We want to find, among 12 crystals that contain aluminium, a crystal with a longitudinal speed of sound of 7.01 km/s, allowing 0.10 km/s either way. The longitudinal speed of sound is calculated one candidate after another with PBEsol in the unnamed plane-wave code. We begin with the mean atomic mass, already known for each candidate and collected in the table.

<table>
<tr><th>candidate</th><th>mean atomic mass (u)</th></tr>
<tr><td>AlCuRu2 (Heusler)</td><td>73.2</td></tr>
<tr><td>TiNbAl12W2 (Pmmm)</td><td>52.0</td></tr>
<tr><td>AlInPt6 (P4/mmm)</td><td>164.0</td></tr>
<tr><td>Ti3Al2Mo (P-3m1)</td><td>48.9</td></tr>
<tr><td>TiAlCoRu (F-43m)</td><td>58.7</td></tr>
<tr><td>Al4CuW (I4/mmm)</td><td>59.2</td></tr>
<tr><td>AlP (NiAs type)</td><td>29.0</td></tr>
<tr><td>Al4CuMo (I4/mmm)</td><td>44.6</td></tr>
<tr><td>Al4SbAs3 (Pm-3m)</td><td>56.8</td></tr>
<tr><td>Sc2AlGaN4 (I-4)</td><td>30.3</td></tr>
<tr><td>Al5Co2NiIr2 (P2/m)</td><td>69.6</td></tr>
<tr><td>AlCuPd2 (I4/mmm)</td><td>75.8</td></tr>
</table>

Earlier results for crystals that contain aluminium show that mean atomic mass and longitudinal speed of sound mostly move in opposite directions, so that a higher mean atomic mass tends to go with a smaller value of longitudinal speed of sound. We use this to guide the choice among the candidates.

Beginning with AlCuPd2, we find 5.35 km/s. This is too low, so we turn to a crystal with a lower mean atomic mass: Sc2AlGaN4, whose mean atomic mass is 30.3 u. It gives 7.74 km/s. Joining the last two results by a straight line, we expect the target near a mean atomic mass of 44.2 u. The closest remaining candidate is Al4CuMo, at 44.6 u, which yields 6.96 km/s. This is the crystal we were looking for, and it took three runs to find it.